Goal: find which of 13 crystals that contain tungsten has a density of 12.355 g/cm³, within 0.400 g/cm³. Candidates are calculated one at a time with r2SCAN in VASP 6.6.1.

For guidance, the table gives the mean atomic mass of every candidate, already known.

```
candidate  structure  mean atomic mass (u)
Zn5CdW2N8         P1                    57
TiV2WO8           Pm                    38
HfWO5         Pmn2_1                    63
TiW2CN2         Amm2                    76
CoW             Pmma                   121
W2Si           P-31m                   132
W3MoSi8         Cmmm                    73
Nb3WO8          C2/m                    49
K2WBr6         Fm-3m                    82
TaW             Cmme                   182
Zr2TiWSi4       Pmm2                    66
Ti2TaW3         P3m1                   138
Ta2WMoCN        P2/m                   111
```

Among crystals that contain tungsten, a higher mean atomic mass has mostly gone with a higher density in earlier results, and the choice follows this.

Zr2TiWSi4 comes first and gives 6.581 g/cm³. Since the value is too low, we pick W2Si, whose mean atomic mass is higher at 132 u. The result is 12.379 g/cm³. The target of 12.355 g/cm³ is met, and the search ends with this crystal.